**Finding a crystal with a given transverse speed of sound among crystals of three elements**

The task is to find, among 9 crystals of three elements, one with a transverse speed of sound of 4.451 km/s, within 0.080 km/s. Candidates are calculated one after another with SevenNet-l3i5 in SevenNet.

From earlier calculations we already know the volume per atom of every candidate, as the following table shows.

```
candidate         structure  volume per atom (Å³)
V6FePt                 Pm-3                13.125
ScTaFe2             Heusler                14.565
ScTaO4               Pmn2_1                19.911
TiVSi4                 F222                13.284
BaPbO3     cubic perovskite                16.547
ZrVB2                P4/mmm                12.657
Ge2SnS3               P-3m1                21.805
ZrGeO4              P-42_1m                11.509
ZrMoSe8                P422                23.912
```

Earlier results for crystals of three elements show that those with a larger volume per atom mostly have a lower transverse speed of sound, and we use this to guide the choice.

First, Ge2SnS3 is calculated, with a result of 2.518 km/s. This is too low, so we move to a crystal with a smaller volume per atom: ZrVB2, with 12.657 Å³. It gives 4.406 km/s. This crystal meets the target within the tolerance, and no further candidates need to be checked.